Volume per atom of PdPTe (Cm) as a function of strain along [100] under uniaxial stress

Which strain along [100] under uniaxial stress brings the volume per atom of PdPTe (Cm) to 19.20 Å³, within 0.01 Å³? LDA calculations in VASP are made at several settings to find out. The available settings are limited to -2, -1, 0, +1 and +2 %.

The run at -2 % comes first and gives 19.14 Å³.

It is known that stretching a crystal usually gives it more volume. The value so far being too low, 0 % was chosen next and gave 19.20 Å³. The value is close enough to the target, so no further run is needed. The search took two runs.